The task is to find the biaxial strain in the (100) plane at which WMo (Cmmm) has a density of 14.1 g/cm³, within 0.1 g/cm³, using PBE calculations in SIESTA 5.4.2. The search is confined to -2, -1, 0, +1 and +2 %, as these are the only settings at which runs can be made.

The first run, at −1 %, gives 14.7 g/cm³.

It is well established that stretching a crystal usually lowers its density. Given that the current value is too high, +1 % is the natural next choice, and it yields 14.3 g/cm³.

By a linear estimate from the last two runs, the target lies near +2.0 %. The run at +2 %, the nearest setting available, gives 14.1 g/cm³.

Done: +2 % gives 14.1 g/cm³, which meets the target after three runs.

All the runs mentioned so far appear in the table below, listed in the order in which they were made.

```
strain (%)  density (g/cm³)
−1                     14.7
1                      14.3
2                      14.1
```